Sought: the biaxial strain in the (100) plane that brings the volume per atom of Sr2CuBr2O2 (I4/mmm) to 19.45 Å³, within 0.06 Å³. Each run uses PBE+D4 in CP2K 2026.2. The choice is limited to -2.4, -1.2, 0, +1.2 and +2.4 %, since calculations are possible at these settings and at no others.

First, 0 %: the run gives 19.72 Å³. It is known that stretching a crystal usually gives it more volume. Because the current value is too high, the next run used -1.2 % and obtained 19.42 Å³. This is within the tolerance. The search is complete after two runs.